Finding the biaxial strain in the (0001) plane that gives Si7SnC8 (R3m) a chosen mean nearest-neighbour distance

Calculations with PBEsol in VASP are used to find the biaxial strain in the (0001) plane at which the mean nearest-neighbour distance of Si7SnC8 (R3m) comes to 1.901 Å, within 0.001 Å. Runs are possible at -1, 0, +1 and +2 %, and not at any setting in between.

The search starts at 0 %, with a result of 1.895 Å.
Here the value is too low, and stretching a crystal usually moves its atoms apart. This points to +1 % as the next setting, which yields 1.899 Å.
The result approached the target but fell short, so the search continues at +2 %, which gives 1.901 Å.
This is close enough to the target to fall within the tolerance, and the search finishes with three runs.